The task is to find the pressure at which the band gap of CaF2 (fluorite) reaches 11.4 eV, within 0.1 eV. Each run is a PBE0@PBE calculation in GPAW. Before these calculations, all structures had been relaxed with PBEsol. The set of permitted settings is limited to 0, 5, 10 and 20 GPa.

The initial run is made at 10 GPa and gives 10.9 eV. With one result too low and no direction known, the next run goes to 20 GPa. It gives 11.4 eV. With this result inside the tolerance, the workflow finishes after two runs.